Among 9 crystals of space group I-4, a crystal with a band gap of 0.200 eV, within 0.050 eV, is sought. Each candidate is calculated in turn with r2SCAN+rVV10 using VASP. The table lists the formation energy of the candidates, as obtained in earlier calculations.

```
candidate    formation energy (eV/atom)
Ga2HgS4                           -0.72
Mg2SiGeAs4                        -0.38
CuAgHgSiSe4                       -0.31
ZnCuAgSiSe4                       -0.43
Na2AlGaS4                         -1.32
AlGaAu2S4                         -0.62
Ga2HgSe4                          -0.59
AlGaAg2S4                         -0.81
Ga2HgTe4                          -0.34
```

In earlier results for crystals of space group I-4, the band gap is mostly smaller when the formation energy is higher. This relation is used to select the next candidate.

The calculation for AlGaAu2S4, chosen first, gives a band gap of 0.830 eV.

The result is too high. The next candidate, ZnCuAgSiSe4, has a higher formation energy (-0.43 eV/atom) and gives 0.723 eV.

Too high. Moving to a higher formation energy, the next candidate is Ga2HgTe4 (-0.34 eV/atom), with a result of 1.115 eV.

Against the rule of thumb, Ga2HgTe4 moved the result away from the target. The formation energy is therefore not the only factor, and the search goes on. With the result too high, the search turns to a higher formation energy. CuAgHgSiSe4, with -0.31 eV/atom, gives 0.168 eV.

This matches the target within the tolerance, so this crystal is the one sought.